Which of 14 crystals of three elements has a band gap of 1.7 eV, within 0.1 eV, is examined here with revPBE+D3(BJ) in CP2K 2026.2, the band gap being calculated for one candidate at a time.

For all candidates the mean atomic mass is available beforehand, as given below.

| candidate | mean atomic mass (u) |
|---|---|
| MgCdTe2 (I-42d) | 98.0 |
| Sn2CO2 (I-4m2) | 56.3 |
| K5CuSe3 (P-62m) | 55.1 |
| MgZnO2 (P4/mmm) | 30.4 |
| GaInP2 (Cm) | 61.6 |
| AlInO3 (P6_3/mmc) | 38.0 |
| GeSn3O8 (C222) | 46.4 |
| ZnPbSe2 (R-3m) | 107.6 |
| Al2BiP (R-3m) | 73.5 |
| Si2GeN4 (P2_1/m) | 26.4 |
| SiPbAs2 (R3m) | 96.3 |
| In2AsP (P-4m2) | 83.9 |
| InPbTe2 (P4/mmm) | 144.3 |
| BiTeCl (P6_3mc) | 124.0 |

In earlier results for crystals of three elements, crystals with a higher mean atomic mass were mostly found to have a smaller band gap, and this was taken into account in choosing the next candidate. A value of 0.0 eV is found for the first candidate, Al2BiP. The value is too low, and Si2GeN4, having a lower mean atomic mass of 26.4 u, is therefore examined. It gives 3.9 eV. A linear estimate from the two most recent results suggests a mean atomic mass of roughly 53.0 u. The closest candidate left is K5CuSe3, at 55.1 u, which yields 0.8 eV. Linear estimation based on the previous two results points to a mean atomic mass of about 46.8 u. Accordingly, GeSn3O8, with 46.4 u, is calculated next, giving 1.0 eV. To raise the result, a crystal with a lower mean atomic mass is selected: MgZnO2 (30.4 u). Its calculation yields 1.6 eV. This crystal is therefore the one that was sought, and the search was concluded after five runs.